Electron affinity of single layers: search for a target value

The electron affinity was to come to 3.66 eV, within 0.08 eV, for one of 14 single layers. The candidates were calculated singly with LDA in GPAW. The structures used here came from an earlier relaxation with PBEsol. For each candidate the band gap was known from earlier calculations, as listed in the following table.

```
candidate   band gap (eV)
GeSnSb4S8           0.466
MoTe2               1.154
BiSb3S6             0.617
AlN                 3.597
As2S3               2.023
WMoSe4              1.541
MnBi2Te4            0.366
BiSb3Se6            0.491
MoS2                1.808
GeSnSe2S2           0.403
Al2PN               1.003
AlBAs2              1.393
NbRhS4              0.154
BiSb3Te4S2          0.693
```

The choice was guided by earlier results for single layers, in which a larger band gap mostly went with a smaller electron affinity.

For MnBi2Te4, the first candidate, the electron affinity came out as 4.49 eV. The result was too high. Next came MoTe2, with a larger band gap of 1.154 eV, which gave 3.91 eV. A straight line through the last two results put the target at a band gap of about 1.494 eV. Of the candidates left, WMoSe4 came nearest, at 1.541 eV, and gave 3.92 eV. Against the rule of thumb, WMoSe4 took the result further from the target. The band gap was clearly not the only factor, and the search continued. Being too high, the result pointed to a larger band gap. MoS2 (1.808 eV) was calculated next and gave 4.42 eV. With MoS2, the result moved away from the target despite its band gap. The rule of thumb did not hold here, and the search went on. Since the value exceeded the target, As2S3, with its larger band gap of 2.023 eV, was taken next, giving 3.70 eV. This was the crystal that was sought, and the search stopped after five runs.